Picking one of the crystals that contain iodine by its longitudinal speed of sound

Among 10 crystals that contain iodine, one with a longitudinal speed of sound of 2.252 km/s is wanted. Results within 0.040 km/s count as a match. The longitudinal speed of sound comes from PET-MAD-S 1.6 calculations in UPET 0.3.1, done for one candidate after another. Each candidate has a known mean atomic mass. These values are given below.

| candidate | mean atomic mass (u) |
|---|---|
| KAgI2 (P-3m1) | 100 |
| KCaI3 (P4/mbm) | 92 |
| Cs2IF (P4/mbm) | 103 |
| BaMgI2F2 (Cm) | 76 |
| TaCu3As2I2 (Cmm2) | 97 |
| Cs3RbLi2In2I12 (R3m) | 113 |
| Zr2Ge2PI (P4mm) | 81 |
| CsPbI3 (P4/mbm) | 144 |
| Ba2SbI (P4/mmm) | 131 |
| Rb12IBr10Cl (C2/m) | 83 |

The choice of candidate follows earlier results. For crystals that contain iodine, the longitudinal speed of sound mostly falls as the mean atomic mass rises. The search begins with KAgI2. Its longitudinal speed of sound is 2.562 km/s. Since the value is too high, the search moves to a higher mean atomic mass. The next candidate is Cs3RbLi2In2I12, with 113 u. It gives 2.188 km/s. A straight line through the last two results puts the target at a mean atomic mass of about 111 u. Of the remaining candidates, Cs2IF comes nearest, with 103 u. It gives 2.223 km/s. The result lies within the tolerance. This crystal is the answer, found after three runs.